Calculations with PBEsol in VASP 6.6.1 are used to find the biaxial strain in the (001) plane at which the density of Pb2SeS (P4/mmm) comes to 8.389 g/cm³, within 0.020 g/cm³. The choice of setting is confined to -2.25, -1.5, -0.75 and 0 %, as runs cannot be performed anywhere else.

A first run was made at 0 %, giving 8.050 g/cm³. Because stretching a crystal usually lowers its density, a value that is too low indicates on which side the next setting should lie. The run is therefore made with −0.75 %. It gives 8.160 g/cm³. According to a straight line through the last two points, the target lies at about −2.31 %. A run at the nearest setting, −2.25 %, yielded 8.386 g/cm³. The tolerance is met, so the search is ended here.